Our target is a mean nearest-neighbour distance of 2.5143 Å for CuBr (zinc blende), with a tolerance of 0.0010 Å. The quantity to vary is the biaxial strain in the (111) plane. Calculations are done with PBE in CP2K. Runs are possible only at the settings -1, 0, +1 and +2 %.

Start with a run at 0 %. This gives 2.5008 Å. Physics helps here: stretching a crystal usually moves its atoms apart. The current value is too low. So we move to +1 %. Its result is 2.5084 Å. The linear estimate is +1.8 %. Of the available settings, +2 % is nearest. It yields 2.5146 Å. The result agrees with the target 2.5143 Å within the tolerance. We stop after three runs.